### Search for the share of Si replaced by Ti at which SiO2 (rutile) reaches a target electronic permittivity

This section describes a search for the share of Si replaced by Ti that brings the electronic permittivity of SiO2 (rutile) to 3.36, with a tolerance of 0.20. All runs use PBE in VASP. Calculations can be performed only at 0, 25, 50, 75 and 100 %.

Starting at 75 %, the first result is 6.97. As the value exceeds the target and the direction of change is not yet known, a further run at 25 % is carried out. It yields 4.59.

Moving on in the same direction, a run at 0 % is made, giving 3.47. The search therefore ends, the target of 3.36 having been reached within the tolerance after three runs.